Screening crystals of space group Pm that contain iridium by lattice parameter b

The task is to find, among 10 crystals of space group Pm that contain iridium, the one with a lattice parameter b of 2.841 Å within 0.020 Å. Calculations with SevenNet-0 in SevenNet treat the candidates one by one. For every candidate, the mean atomic mass is already known and appears in the table.

```
candidate	mean atomic mass (u)
CoNiIr2Si4	76.8
Al5CoNi2CuIr	56.7
Co6Pd3Ir	86.5
Pd3IrSi3Ge	83.5
Ti2Al5CoCuIr	54.5
CoPtIr2Si4	93.8
Ni2IrRuSi4	65.4
PdIrSiGe	99.8
NiIr3Si4	93.5
Al5CoCuIrRu2	65.2
```

The search relies on a trend from earlier results for crystals of space group Pm that contain iridium: where the mean atomic mass is higher, the lattice parameter b is mostly larger as well. The first result, for PdIrSiGe, is 3.563 Å. Since the value lies above the target, the search picks Al5CoNi2CuIr, whose mean atomic mass of 56.7 u is lower. It gives 2.900 Å. Too high. A candidate with a lower mean atomic mass follows, namely Ti2Al5CoCuIr at 54.5 u, and yields 2.850 Å. With this match, the search concludes after three runs.